This problem asks for the thickness of a film with (10-10) faces that brings the minimum direct gap of CdTe (wurtzite) to 1.671 eV, within 0.030 eV. Each run is an r2SCAN calculation in VASP. A run may be performed at each of the settings 4, 7.9, 11.9 and 15.8 Å, but at no other setting.

Starting at 4 Å, the calculation gives 2.145 eV. The first run, at the extreme setting, gave a value that was too high, which leaves only one direction open. The run at 7.9 Å comes next and yields 1.799 eV. The last step went in the right direction but not far enough, so the next run is made further on, at 15.8 Å. It gives 1.554 eV. The runs at 7.9 Å and 15.8 Å lie on either side of the target. The next run, at 11.9 Å, gives 1.660 eV. This is within the tolerance, and the search ends here.